Locating a target elastic constant C11 within crystals of space group P6/mmm

Among 11 crystals of space group P6/mmm, one with an elastic constant C11 of 104 GPa, within 20 GPa, is sought. The elastic constant C11 is calculated for one candidate at a time at the PBE level with VASP.

Earlier calculations provide the volume per atom of every candidate, and these values are collected below.

```
candidate  volume per atom (Å³)
Ag2Hg                    19.677
WS3                      28.003
Ti                       17.061
SrAu2                    26.185
CdC6                     18.867
Li3P                     19.682
TlBi2                    32.746
RbC8                     13.887
ZnBe5                     9.373
LuH2Cl                   15.549
MnB2                      7.542
```

Earlier results for crystals of space group P6/mmm show that a larger volume per atom mostly goes with a lower elastic constant C11, and this trend is used to guide the choice of candidates.

A value of 587 GPa is obtained for RbC8, the first candidate.

The value exceeds the target, so a candidate with a larger volume per atom is chosen. For TlBi2 (32.746 Å³), 66 GPa is obtained.

As the result is too low, SrAu2 is calculated next, its volume per atom of 26.185 Å³ being smaller. It yields 100 GPa.

With this value, the target of 104 GPa is reached, and this crystal was taken as the answer after three runs.